**MgAg (CsCl type): adjusting share of Ag replaced by Au to reach a prescribed lattice parameter a**

Calculations with PBEsol, performed in VASP, are used to determine the share of Ag replaced by Au at which the lattice parameter a of MgAg (CsCl type) equals 3.273 Å to within 0.001 Å. Within this study, a crystal can be evaluated at 0, 25, 75 and 100 % only.

The initial setting is 0 %. This gives 3.282 Å. The first run used the extreme setting, and the value it gave is too high. Only settings on one side of the range remain, so 75 % is tried next. It gives 3.259 Å. According to a linear estimate based on the last two runs, the target should be met at about 29 %. At 25 %, the nearest setting that can be used, the result is 3.273 Å. This value satisfies the tolerance, and the search therefore ends.

The runs described above are listed below in the order in which they were carried out.

```
share replaced (%)  a (Å)
0                   3.282
75                  3.259
25                  3.273
```